This workflow searches 15 crystals of three elements for an electronic permittivity of 3.802, accepting results within 0.200. Each candidate is calculated in turn with PBE in Quantum ESPRESSO 7.5.

The candidates and their minimum direct gap, as found in earlier calculations, are as follows.

| candidate | minimum direct gap (eV) |
|---|---|
| Al3GaS6 (R3) | 2.057 |
| SrTiO3 (Amm2) | 2.579 |
| HfSnO4 (P-4m2) | 1.879 |
| AlAsO4 (I-4) | 4.228 |
| NaAg3I4 (P-43m) | 1.801 |
| NaScF4 (R-3m) | 6.180 |
| LaOF (P4/nmm) | 4.733 |
| GeSiC2 (P-4m2) | 1.864 |
| Mg2ZnO3 (P-3m1) | 3.054 |
| Sc2CdS4 (I-4) | 2.631 |
| NaBeAs (half-Heusler) | 1.716 |
| ScAlN2 (P-4m2) | 2.943 |
| NaTaO3 (Pnma) | 2.654 |
| Cs2HBr (P4/mmm) | 3.313 |
| Cs2PtBr6 (Fm-3m) | 1.421 |

The search draws on a trend seen in earlier results for crystals of three elements, where a larger minimum direct gap mostly comes with a lower electronic permittivity. The first candidate is AlAsO4, with a calculated electronic permittivity of 2.453. Since the value is too low, Cs2HBr is tried next because of its smaller minimum direct gap of 3.313 eV. Its result is 3.167. Linear estimate for the minimum direct gap at the target: about 2.499 eV. Nearest remaining candidate: SrTiO3, at 2.579 eV, giving 5.825. Drawing a straight line through the two most recent results points to a minimum direct gap near 3.138 eV. We therefore try Mg2ZnO3 (3.054 eV) and obtain 3.822. With 3.822, Mg2ZnO3 is within tolerance of the target. In total, four runs were needed.